Calculations with PET-OMat-S in UPET are performed on one candidate at a time to find which of 9 crystals of space group Cmcm has a volume per atom of 32.3 Å³, within 0.5 Å³. The following table gives the mean atomic mass of every candidate, which is known in advance.

```
candidate	mean atomic mass (u)
VBiSe4	96
LaSi	83
LaCrGe2	84
ScCrGe2	61
TaNbO5	51
HfTi2AlN	63
ZrPbH3	60
SrYCoO4	43
YCrGe2	72
```

In earlier results for crystals of space group Cmcm, crystals with a higher mean atomic mass were mostly found to have a larger volume per atom, and this was taken into account in choosing the next candidate.

The first candidate is ScCrGe2, for which a volume per atom of 18.1 Å³ is obtained. The value is too low, and VBiSe4, having a higher mean atomic mass of 96 u, is therefore examined. It gives 32.1 Å³. The target of 32.3 Å³ is reached within the tolerance, and the search was completed after two runs with this crystal.